## Ac (fcc): adjusting thickness of a film with (110) faces to reach a required mean nearest-neighbour distance

Problem: determine the thickness of a film with (110) faces that gives Ac (fcc) a mean nearest-neighbour distance of 3.9188 Å ± 0.0030 Å. Method: PET-MAD-S 1.6, as run in UPET. For this question, the available settings are 5.9, 7.8, 9.8 and 11.7 Å only.

The search starts at 9.8 Å. The result there is 3.8729 Å. This is too low. One run does not show which direction to take, so a second run is made at 11.7 Å, giving 3.8688 Å. The value moved away from the target, so the direction is reversed. At 5.9 Å the result is 3.9190 Å. This is within the tolerance, so the search ends.

The following table gives the runs in the sequence in which they were carried out.

```
thickness (Å)  mean nearest-neighbour distance (Å)
9.8                                         3.8729
11.7                                        3.8688
5.9                                         3.9190
```